Which of 9 aluminium vacancies in crystals that contain aluminium reaches a defect formation energy of 2.024 eV, within 0.300 eV? To answer this, the defect formation energy is computed with PBE in the unnamed plane-wave code for one candidate at a time.

Each candidate's outward shift of the neighbours has been calculated before, and the table below summarizes these results.

| candidate | crystal structure | defect | mean outward shift of neighbours (Å) |
|---|---|---|---|
| TaAlN2O | Cc | Al vacancy, cell of 39 atoms | 0.235 |
| Al5GaAs6 | Pmm2 | Al vacancy (site 2 of 3), cell of 23 atoms | -0.121 |
| La2AlFeO6 | R-3 | Al vacancy, cell of 39 atoms | 0.210 |
| Al4Ni3 | C2/m | Al vacancy (site 1 of 2), cell of 34 atoms | -0.075 |
| Al6CoIr5 | Cmmm | Al vacancy (next to 6 Al, 1 Co and 7 Ir), cell of 35 atoms | -0.020 |
| GaAlP2 | R3m | Al vacancy, cell of 27 atoms | 0.019 |
| AlCuSiSe4 | I-4 | Al vacancy, cell of 34 atoms | -0.397 |
| Zr2Al | I4/mcm | Al vacancy, cell of 23 atoms | 0.000 |
| LuYAl2O6 | Imm2 | Al vacancy, cell of 39 atoms | 0.120 |

Earlier results for aluminium vacancies in crystals that contain aluminium indicate that a larger outward shift of the neighbours mostly goes with a higher defect formation energy, and the workflow uses this to choose among the candidates.

The search starts with the Al vacancy in La2AlFeO6, and the calculation gives 6.030 eV. With the last result too high, the Al vacancy in Zr2Al is chosen next for its smaller outward shift of the neighbours of 0.000 Å. Its calculation gives 2.222 eV. This crystal is therefore the one the search was looking for, and the search ends after two runs.